Which of 8 crystals with the Heusler structure that contain gold has a lattice parameter a of 6.2119 Å, within 0.0200 Å? The lattice parameter a is calculated for one candidate at a time. The calculations use vdW-DF-cx in SIESTA. For each candidate, the mean atomic mass is known in advance. It is shown below.

```
candidate  mean atomic mass (u)
Cd2AgAu                  132.41
AuPd2Bi                  154.70
Zn2AgAu                  108.90
LiAuPd2                  104.19
AgAuPd2                  129.42
Li2AgAu                   79.68
InAuPd2                  131.16
AuHgPd2                  152.60
```

Earlier results cover crystals with the Heusler structure that contain gold. In them, the lattice parameter a is mostly larger where the mean atomic mass is higher. This helps decide which candidate to try.

First comes AuHgPd2. Its result is 6.4331 Å. This lies above the target. A lower mean atomic mass should help. AgAuPd2 is taken next, with a mean atomic mass of 129.42 u. The result is 6.3405 Å. Use a straight line through the two latest results. It suggests a mean atomic mass of about 97.23 u. The nearest candidate left is LiAuPd2, at 104.19 u. It gives 6.2237 Å. That is close enough to 6.2119 Å. So this crystal is the answer. It took three runs.